### Finding the biaxial strain in the (001) plane that gives AlCoRuSn (P4mm) a target mean nearest-neighbour distance

At which biaxial strain in the (001) plane does the mean nearest-neighbour distance of AlCoRuSn (P4mm) come to 2.6091 Å, within 0.0030 Å? We answer this with calculations using PBEsol in VASP. The setup permits runs at -2, -1, 0, +1 and +2 %. No intermediate or further settings enter the calculation.

We begin with a run at 0 %. It gives 2.5944 Å.

The current value is too low. Since stretching a crystal usually moves its atoms apart, the search moves to +2 %, which gives 2.6211 Å.

A straight line through the two latest runs points to about +1.1 %. The closest available setting, +1 %, returns 2.6078 Å.

This lies within the tolerance, and the search ends after three runs.